At which biaxial strain in the (10-10) plane does the isotopically pure lattice thermal conductivity at 300 K of AlN (wurtzite) come to 351.59 W/(m K)? The tolerance is 2.00 W/(m K). To answer this, I ran PBEsol calculations in Quantum ESPRESSO. The calculations can only be done at -3.6, -2.4, -1.2 and 0 %.

At 0 %, the first run gives 306.83 W/(m K). The first result, taken at the outermost setting, was under the target. The search can only move one way from there, so -2.4 % followed, giving 346.82 W/(m K). The direction of the last step was correct. It was just too small. A run further on, at -3.6 %, gives 350.93 W/(m K). The target of 351.59 W/(m K) is met within the tolerance. The search took three runs.